This entry finds the biaxial strain in the (001) plane at which the maximum zone-centre phonon frequency without LO shift of AgI (P4/nmm) reaches 125.85 cm⁻¹, within 0.50 cm⁻¹. Calculations with PBE+D3(BJ) in VASP supply each value. Only the settings -1.5, 0, +1.5 and +3 % are available for this search.

At +1.5 %, the first calculation gives 118.02 cm⁻¹. Too low so far. Since one run cannot show the direction, the search tries 0 % next, which gives 121.50 cm⁻¹. By a linear estimate from the last two runs, the target lies at about -1.9 %. At the nearest setting, -1.5 %, the result is 125.58 cm⁻¹. The value falls within the tolerance of the target, which ends the search.